# Which biaxial strain in the (0001) plane gives YFeO3 (P6_3/mmc) the required maximum atomic spin moment

PBEsol calculations in Quantum ESPRESSO 7.5 locate the biaxial strain in the (0001) plane that gives YFeO3 (P6_3/mmc) a maximum atomic spin moment of 3.12 μB, within 0.01 μB. The available runs cover 0, +1.5, +3 and +4.5 % and no settings in between.

At 0 %, the first run yields 3.15 μB. The search opens at the extreme end of the range, and the result there is too high. That leaves settings on one side only. We run +1.5 % next and obtain 3.08 μB. This search ends without a qualifying setting. The neighbouring settings 0 % and +1.5 % bracket the target of 3.12 μB, and neither falls within the tolerance. The closest result belongs to 0 %, at 3.15 μB. Linear interpolation between the two results gives about +0.6 % for the target.